This search fixes the biaxial strain in the (0001) plane for which Cu6TeSe5 (P3m1) reaches a mean nearest-neighbour distance of 2.4054 Å, give or take 0.0020 Å. Calculations: PET-MAD-S 1.6, UPET. The only settings we can calculate are -2, -1, 0, +1 and +2 %.

We begin with 0 %, which yields 2.3952 Å.

The value so far is too low. Since stretching a crystal usually moves its atoms apart, the next run moves to +1 %, which gives 2.4040 Å.

The result falls within the tolerance, and the search ends.